Calculations with r2SCAN in the unnamed code were performed for one candidate at a time, in order to identify among 10 films with (11-20) faces one whose ionisation energy is 5.93 eV, within 0.05 eV. Relaxation of the crystal structures had been carried out with PBE before these calculations. The candidates are listed below together with their band gap, as determined in earlier calculations.

| candidate | crystal structure | film | band gap (eV) |
|---|---|---|---|
| In5As4N(11-20) | R3m | 6.3 Å | 0.689 |
| In2CO(11-20) | R3m | 7.4 Å | 0.170 |
| MgZn3O4(11-20) | R-3m | 7.6 Å | 0.595 |
| Sn4PbTe2S3(11-20) | R3m | 4.3 Å | 1.408 |
| Si2GeSn(11-20) | P3m1 | 6.1 Å, H-capped | 2.089 |
| Ga3InP4(11-20) | P3m1 | 5.9 Å | 1.373 |
| GaAlSb2(11-20) | R3m | 11.0 Å | 0.823 |
| KSbO3(11-20) | R-3 | 8.2 Å | 2.703 |
| GaIn4Sb5(11-20) | R3m | 7.0 Å | 0.479 |
| GaInN2(11-20) | R3m | 8.5 Å | 0.832 |

Among films with (11-20) faces, a larger band gap has been found in earlier results to go mostly with a higher ionisation energy, and the choice of candidates was guided accordingly.

The first candidate is Sn4PbTe2S3(11-20), whose ionisation energy was calculated as 4.85 eV.

This result is too low, so a candidate with a larger band gap was taken next: KSbO3(11-20), with a band gap of 2.703 eV. It gave 6.55 eV.

By a linear estimate from the two latest results, the target corresponds to a band gap of about 2.231 eV. The closest remaining candidate, Si2GeSn(11-20) at 2.089 eV, yielded 5.21 eV.

The search was concluded without a match. On the basis of the results obtained and the rule by which the search was guided, the sought crystal would be expected to have a band gap between 2.089 eV and 2.703 eV, but none of the remaining untried candidates falls in that range. The closest value found was that of KSbO3(11-20), at 6.55 eV.